At which biaxial strain in the (010) plane does the mean nearest-neighbour distance of Ti3VSi4 (Pmmm) come to 2.53 Å, within 0.01 Å? This is determined here with MACE-MPA-0 calculations carried out in MACE 0.3.16. Runs can be carried out only at -3, -1.5, 0, +1.5 and +3 %, so the answer has to be found among these settings.

As a starting point, a run at 0 % yields 2.57 Å. Stretching a crystal usually moves its atoms apart, as is known from physics. With the current value too high, this fixes the side on which the next setting lies, and -1.5 % was therefore run. Its result was 2.53 Å. The value now agrees with the target of 2.53 Å within the tolerance, and the search is complete after two runs.